Finding the pressure that gives InNiPd2 (F-43m) a chosen lattice parameter a

At which pressure does the lattice parameter a of InNiPd2 (F-43m) reach 6.1416 Å, within 0.0050 Å? Calculations with PET-OMAD-S in UPET 0.3.1 answer this. Only a discrete set of settings can be examined here, namely 0, 2, 4 and 6 GPa.

The first run, at 0 GPa, gives 6.1783 Å.
The value so far is too high. Since pressure usually shortens the lattice parameters, the next setting lies on the side that corrects this, and it is 2 GPa. It gives 6.1540 Å.
The last step went the right way but not far enough, so the next run is made further on, at 6 GPa. It gives 6.1098 Å.
By a linear estimate from the two latest runs the target lies at about 3.1 GPa, so the next run is made at 4 GPa, the nearest setting available. It gives 6.1312 Å.
Here the search finds no suitable setting. The target of 6.1416 Å falls between the results for 2 GPa and 4 GPa, yet both miss it by more than the tolerance. The best available choice is 4 GPa, with 6.1312 Å. Linear interpolation between the two results suggests the target would be met at about 3.1 GPa.

The table below lists every run described above, in the order in which it was made.

| pressure (GPa) | a (Å) |
|---|---|
| 0 | 6.1783 |
| 2 | 6.1540 |
| 6 | 6.1098 |
| 4 | 6.1312 |